This search covers 12 crystals of space group R-3m. The goal is an elastic constant C44 of 143.46 GPa within 6.00 GPa, and candidates are calculated one after another using SevenNet-l3i5 in SevenNet 0.13.0. Earlier calculations give the following values of volume per atom for the candidates:

\begin{tabular}{lr}
\hline
candidate & volume per atom (Å³) \\
\hline
GaFe2Ag4Si & 16.32 \\
MgGa3Ni4 & 12.68 \\
Zr4HfN5 & 12.16 \\
Al4Co & 14.98 \\
Eu2TeSe & 32.43 \\
Hf4VC5 & 11.84 \\
Mg3Zn4CdO8 & 10.48 \\
Mg2InN & 17.53 \\
Rh3Ge2Se2 & 17.00 \\
Cu3Rh3Sn2 & 15.25 \\
Zr2Hf2C3N & 12.71 \\
In2AuPtGe2 & 22.21 \\
\hline
\end{tabular}

Among crystals of space group R-3m, a larger volume per atom has mostly gone with a lower elastic constant C44 in earlier results, and this guides which candidate to try next. First up is GaFe2Ag4Si, with a calculated elastic constant C44 of 6.27 GPa. Since the value is too low, the next choice is Hf4VC5, whose volume per atom of 11.84 Å³ is smaller. It yields 180.81 GPa. The last two results, joined by a straight line, indicate a volume per atom of about 12.80 Å³. The next candidate is therefore Zr2Hf2C3N, whose volume per atom of 12.71 Å³ is closest, and the calculation gives 144.34 GPa. This crystal falls within the tolerance of the target, so the search ends with it.